The objective was a volume per atom of 24.611 Å³ (tolerance 0.020 Å³) for AlInAsP (Pmm2), adjusted through the strain along [100] under uniaxial stress. Runs were done in SIESTA 5.4.2 with PBEsol. No runs could be made outside the settings -2, -1, 0, +1 and +2 %.

Run one was done at +1 % and gave 24.510 Å³. The last result was too low. The next setting, +2 %, was chosen on the side indicated by the fact that stretching a crystal usually gives it more volume. It gave 24.613 Å³. This was within the tolerance, and the search ended after two runs. Interpolation between the runs placed the exact value of 24.611 Å³ at about +1.98 %.